# Target mean nearest-neighbour distance for ZnTe (zinc blende): search over pressure

The aim is to find the pressure at which the mean nearest-neighbour distance of ZnTe (zinc blende) reaches 2.7148 Å, within 0.0040 Å. This is determined by calculations with RPBE in Quantum ESPRESSO 7.5. Runs can be performed at 0, 1, 2 and 4 GPa, and at no other setting.

The search starts at 4 GPa, with a result of 2.6393 Å.

It is known that pressure usually brings the atoms closer together. As the value was too low, the search moved to 2 GPa, and the result was 2.6736 Å.

A linear estimate based on the last two runs points to about -0.4 GPa, and the nearest available setting, 0 GPa, yields 2.7132 Å.

This is within the tolerance, and the search was stopped after three runs.